**Searching among crystals of space group Pnma for a given Young's modulus**

The search looks among 12 crystals of space group Pnma for one with a Young's modulus of 136 GPa, to within 8 GPa. Candidates are calculated one after the other with r2SCAN in the unnamed code.

The following values of mean nearest-neighbour distance come from earlier calculations on the candidates.

```
candidate,mean nearest-neighbour distance (Å)
NaMgF3,2.04
GdScO3,2.13
TlAgTe,3.00
TlAgS,2.72
Sc2O3,2.09
NiSi,2.26
PdGe,2.49
BaZrTe3,3.02
Y2O3,2.27
IrGe,2.48
TlAgSe,2.86
YScO3,2.12
```

In earlier results for crystals of space group Pnma, mean nearest-neighbour distance and Young's modulus have mostly moved in opposite directions, a larger mean nearest-neighbour distance going with a lower Young's modulus. This helps decide which candidate to try.

First, NiSi is calculated. Its Young's modulus is 234 GPa.

Since the value is too high, the search turns to a larger mean nearest-neighbour distance, choosing TlAgS (2.72 Å). It gives 29 GPa.

Joining the last two results with a straight line points to a mean nearest-neighbour distance of roughly 2.48 Å. Of those left, IrGe, at 2.48 Å, is nearest. It gives 186 GPa.

A linear estimate places the target at a mean nearest-neighbour distance of about 2.56 Å. The nearest candidate still available is PdGe, with 2.49 Å, and its result is 139 GPa.

With this result the target is met, and the search among the crystals is complete.